Reaching a chosen uniaxial stress in IrMo (Pmma) by adjusting strain along [010] under uniaxial stress

Our aim is to tune the strain along [010] under uniaxial stress until the uniaxial stress of IrMo (Pmma) equals -5.867 GPa within 1.000 GPa, with every step computed using r2SCAN in VASP. The calculations, however, can only be carried out at -2, -1, +1 and +2 %, and at no other settings.

A first calculation at +2 % returns 10.141 GPa. The result up to this point is too high. It is known that more stretching needs more tensile stress, so the setting has to be shifted accordingly, and with -1 % the calculation gives -6.129 GPa. Since this is within the tolerance, no further runs are needed, and the search ends after two runs.